**Biaxial strain in the (110) plane required for a chosen density in BAs (zinc blende)**

Target: a density of 5.49 g/cm³ for BAs (zinc blende), to within 0.02 g/cm³, by varying the biaxial strain in the (110) plane. Calculations were done with LDA in CP2K. Calculations can only be run at the following settings: -1.2, 0, +1.2 and +2.4 %.

The run at 0 % comes out at 5.38 g/cm³. Stretching a crystal usually lowers its density, as is well established. With the value too low, the search moves to -1.2 % and obtains 5.49 g/cm³. That meets the tolerance, and the search finishes after two runs.